**The band gap of BaO (NiAs type) as a function of pressure**

This brief looks for the pressure at which BaO (NiAs type) has a band gap of 2.12 eV, to within 0.01 eV. The calculations use LDA and are run with SIESTA. For reference, the available settings are 0, 4, 8, 12 and 16 GPa, and no others.

The search starts at 0 GPa, with a result of 2.31 eV.
A value above the target at the outermost setting leaves settings on one side only. The next, 8 GPa, yields 2.20 eV.
From the last two runs, a linear estimate gives roughly 13.8 GPa. The next run is at 12 GPa, the nearest available setting, with a result of 2.14 eV.
Continuing in the same direction, the next run is at 16 GPa, with a result of 2.08 eV.
The search stops here with no setting found. The target of 2.12 eV falls between the results for the neighbouring settings 12 GPa and 16 GPa, but both miss the tolerance. The closest result is 2.14 eV, for 12 GPa. Between them, a straight line reaches the target at about 13.3 GPa.

The following table gathers these runs in the sequence in which they were performed.

| pressure (GPa) | band gap (eV) |
|---|---|
| 0 | 2.31 |
| 8 | 2.20 |
| 12 | 2.14 |
| 16 | 2.08 |